This memo tracks a search on ZrTi5N6 (C2/m). The biaxial strain in the (001) plane is varied until the strain normal to the plane is −1.470 % within 0.100 %. All runs use r2SCAN in VASP. We can run at -2, -1, +1 and +2 % and at no other setting.

Run 1 at −1 % gives 0.716 %. It is known that a crystal that is stretched in a plane usually gets thinner across it. The value is too high, so +1 % is the next setting. It gives −0.718 %. By a straight line through the last two results, the target lies at about +2.0 %. Closest setting: +2 %. It gives −1.419 %. The target was −1.470 %. This result is within the tolerance, so the search stops.

For reference, each run is listed below in sequence.

```
strain (%)  normal strain (%)
−1                      0.716
1                      −0.718
2                      −1.419
```